# Thickness of a film with (11-20) faces needed for a given electron affinity in LiAlO2 (R-3m)

At which thickness of a film with (11-20) faces does LiAlO2 (R-3m) reach an electron affinity of 2.119 eV, within 0.010 eV? Runs with PBE+D3(BJ) in SIESTA answer this. Before this step, each structure was relaxed with PBEsol. The grid of settings is fixed at 5.6, 8.4, 11.2 and 14 Å, so every run has to use one of these.

At 8.4 Å the result is 2.225 eV.

Result too high, direction unknown. At 14 Å: 2.121 eV.

Close enough to the target of 2.119 eV. Search finished.